The question is at which biaxial strain in the (0001) plane the mean nearest-neighbour distance of TiNbMo2S8 (P3m1) reaches 2.427 Å, within 0.001 Å. Calculations with PBE+D3(BJ) in VASP answer it. Each run must use one of the settings -1, 0, +1 and +2 %.

The search starts at −1 %. The value there is 2.412 Å. The value so far is too low. It is known that stretching a crystal usually moves its atoms apart. The next setting is chosen on the side this points to. That setting is 0 %. It gives 2.419 Å. A linear estimate from the last two runs puts the target near +1.1 %. The run is made at +1 %, the closest setting. The result is 2.427 Å. The result matches the target of 2.427 Å within the tolerance. The search stops after three runs.